### Screening crystals that contain nickel for a given mean nearest-neighbour distance

The aim is to find, among 11 crystals that contain nickel, one with a mean nearest-neighbour distance of 2.2999 Å, to within 0.0200 Å. Candidates are calculated one after another with PET-OMat-S, using UPET 0.3.1.

Below, the candidates are listed with their known mean atomic masses.

\begin{tabular}{lrr}
\hline
candidate & structure & mean atomic mass (u) \\
\hline
Co2Ni2PdSi10 & Imm2 & 41.5 \\
Li2TiNiS4 & P2/m & 31.1 \\
CoNi2Cu & P-6m2 & 60.0 \\
Ti2NiCu & P4/mmm & 54.5 \\
MnFe2CoNi6Pd6 & I4mm & 76.0 \\
GaCd4Ni5 & P4/m & 81.3 \\
Fe2Ni5Pd & I4/mmm & 63.9 \\
TiNi6Si4 & P-6m2 & 46.6 \\
Cd2Co3Ni3N2 & Pmmm & 60.6 \\
Ni4BC & I422 & 42.9 \\
Y2MgNiAu & Cmmm & 91.6 \\
\hline
\end{tabular}

The choice is guided by a trend seen earlier for crystals that contain nickel. Those with a higher mean atomic mass mostly show a larger mean nearest-neighbour distance.

The first candidate is GaCd4Ni5, with a mean nearest-neighbour distance of 2.5720 Å. Since the value lies above the target, we take CoNi2Cu, whose mean atomic mass is lower at 60.0 u. Its result is 2.4667 Å. Too high, so a lower mean atomic mass is wanted next. TiNi6Si4, with 46.6 u, gives 2.3026 Å. So this crystal meets the target 2.2999 Å, and no further candidates need to be checked.